Crystals that contain palladium: selection by mean nearest-neighbour distance

The aim is to find, among 14 crystals that contain palladium, one with a mean nearest-neighbour distance of 2.7746 Å within 0.0200 Å. Candidates are calculated one at a time with PBE in GPAW. For all candidates the mean atomic mass is known in advance, as listed here.

```
candidate	mean atomic mass (u)
PdPbO2 (Imma)	86.40
FeNi4Pd2Pt (P4mm)	87.32
FeCo2Pd (P4mm)	70.03
TiPd2PtSi4 (Pm)	71.02
NiPd (P3m1)	82.56
InFeAgPd (F-43m)	96.24
Au3Pd (Cu3Au type)	174.33
PdPt2Te3 (Cmc2_1)	146.56
Cu2AgPd3Sn2 (Pm)	98.96
PdS2 (Pa-3)	56.85
PdPtSbAs (P3m1)	124.55
CaPd2As2 (I4/mmm)	80.55
PdWGe (P-62m)	120.96
LaPd2As2 (I4/mmm)	100.32
```

Previous calculations on crystals that contain palladium show a tendency for the mean nearest-neighbour distance to be larger when the mean atomic mass is higher, and this informs the selection. Starting with PdPtSbAs, the result is 2.6930 Å. This is too low, so a crystal with a higher mean atomic mass is taken next: PdPt2Te3, whose mean atomic mass is 146.56 u. It gives 2.7846 Å. This lies within the tolerance of the target, and the crystal is the one looked for. The search ends after two runs.